**Y2SeO2 (I4/mmm): lattice parameter a against pressure**

Aim: find the pressure at which Y2SeO2 (I4/mmm) has a lattice parameter a of 3.72 Å, within 0.01 Å, using PBEsol in Quantum ESPRESSO 7.5. Runs are possible only at 0, 1.5, 3 and 6 GPa.

Starting at 3 GPa gives 3.76 Å. Because pressure usually shortens the lattice parameters, a value that is too high points to 6 GPa as the next setting. It gives 3.72 Å. That is close enough to the target of 3.72 Å, and the search stops after two runs.